## Exercise: screening crystals of space group C2/m for a target Debye temperature

Problem: which of 10 crystals of space group C2/m has a Debye temperature of 470.9 K, within 7.0 K? We calculate the Debye temperature one candidate at a time, with MEAM in LAMMPS.

Before starting, we collect the mean nearest-neighbour distance of each candidate. These results come from earlier calculations and appear in the table below.

```json
[
  {"candidate": "Fe5Ni", "mean nearest-neighbour distance (Å)": 2.462},
  {"candidate": "CoPt", "mean nearest-neighbour distance (Å)": 2.623},
  {"candidate": "CoNi5", "mean nearest-neighbour distance (Å)": 2.493},
  {"candidate": "Fe5Co2", "mean nearest-neighbour distance (Å)": 2.446},
  {"candidate": "NiCu6", "mean nearest-neighbour distance (Å)": 2.531},
  {"candidate": "Co5Pd3", "mean nearest-neighbour distance (Å)": 2.576},
  {"candidate": "MnCo3", "mean nearest-neighbour distance (Å)": 2.499},
  {"candidate": "NiPd", "mean nearest-neighbour distance (Å)": 2.587},
  {"candidate": "Ni2Cu3", "mean nearest-neighbour distance (Å)": 2.518},
  {"candidate": "Cu6Pt", "mean nearest-neighbour distance (Å)": 2.550}
]
```

Earlier results for crystals of space group C2/m show a trend. Those with a larger mean nearest-neighbour distance mostly have a lower Debye temperature. We use this to guide the choice.

Step 1: calculate Fe5Ni. The result is 434.5 K. The last result lies below the target. We pick Fe5Co2, since its mean nearest-neighbour distance of 2.446 Å is smaller. Its result is 466.2 K. This lies within the tolerance. The search therefore stops at this crystal.